Suppose we want the transverse strain of TiSi2 (Cmcm) to be 0.18 %, within 0.03 %. At which strain along [010] under uniaxial stress does this happen? We find out through calculations with PBEsol, run in VASP 6.6.1. Only -1.5, -0.75, +0.75 and +1.5 % are available as settings for the runs, and any answer must be chosen from among them.

At +1.5 %, the starting point of the search, the result is −0.24 %. Since the result so far is too low and since a crystal that is stretched in one direction usually shrinks across it, the sensible next step is −0.75 %. Running it gives 0.12 %.

The value moved toward the target without reaching it, so we take a further step to −1.5 %. The result is 0.25 %. The search stops at this point because the target 0.18 % falls between the results of the neighbouring settings −1.5 % and −0.75 %, and both lie outside the tolerance. The closer one is −0.75 %, giving 0.12 %. Interpolating along a straight line between the two results places the target at about −1.10 %.